We want the biaxial strain in the (001) plane at which the in-plane stress of AlGa2N3 (Cm) reaches 2.16 GPa, within 0.50 GPa, and we find it with MACE-MPA-0 calculations in MACE. We can only run calculations at -1.5, -0.75, +0.75 and +1.5 %, so those are the settings we have to work with.

We start at +1.5 % and get 4.69 GPa. Right now we are too high. Here the physics helps: more stretching needs more tensile stress. That points us to +0.75 %, which gives 2.38 GPa. We now hit 2.16 GPa within the tolerance, which finishes the search after two runs.